Which share of In replaced by Ga gives In2AsP (P-4m2) a mean nearest-neighbour distance of 2.413 Å, to a tolerance of 0.009 Å? Runs with SevenNet-0 in SevenNet settle the question. The settings open to calculation are restricted to 0, 25, 50, 75 and 100 %.

The first calculation, at 0 %, yields 2.604 Å. At the extreme setting used first, the value was too high. This leaves only the settings on one side to be tried. The run at 50 % gives 2.470 Å. A linear estimate from the last two results places the target near 71 %. The closest setting that can be used is 75 %, which yields 2.439 Å. A straight line through the last two runs reaches the target at about 96 %. The nearest available setting, 100 %, gives 2.416 Å. That result lies within the tolerance, and the search is complete.